Finding the strain along the line at right angles to a shortest lattice vector under uniaxial stress at which GeSe (single layer) reaches a target mean nearest-neighbour distance

The aim is the strain along the line at right angles to a shortest lattice vector under uniaxial stress at which GeSe (single layer) has a mean nearest-neighbour distance of 2.5689 Å, to within 0.0010 Å. Calculations use PBE in CP2K. The choice is limited to -1.6, -0.8, 0, +0.8 and +1.6 %, since calculations are possible at these settings and at no others.

The search begins at 0 %, with a result of 2.5777 Å.

It is known that stretching a crystal usually moves its atoms apart. Because the current value is too high, the next run used -0.8 % and obtained 2.5684 Å. This is within the tolerance. The search is complete after two runs.